## Target change in volume per atom of Ba3WS6 (Fm-3m): scan over pressure

The task was to find the pressure at which the change in volume per atom of Ba3WS6 (Fm-3m) reached -6.461 %, within 0.400 %. This was answered with calculations using PBE in ABINIT. Calculations were possible only at 1.5, 3, 4.5 and 6 GPa, so the search was restricted to these settings.

Starting at 6 GPa, the calculation returned -9.421 %. The first result, obtained at the end of the available range, was too low. Only one direction was left to search, and 4.5 GPa was tried next. It gave -7.472 %. Since the last step had not gone far enough, the next run was at 1.5 GPa. The result was -2.856 %. With the target lying between the runs at 1.5 GPa and 4.5 GPa, the next setting was 3 GPa. The result was -5.311 %. The target of -6.461 % lay between the results for 3 GPa and 4.5 GPa, but neither came within the tolerance. The closest was 4.5 GPa, with -7.472 %. A straight line between the two results reached the target at about 3.8 GPa.

The table below lists all runs described above, in the order in which they were made.

| pressure (GPa) | change in volume (%) |
|---|---|
| 6 | -9.421 |
| 4.5 | -7.472 |
| 1.5 | -2.856 |
| 3 | -5.311 |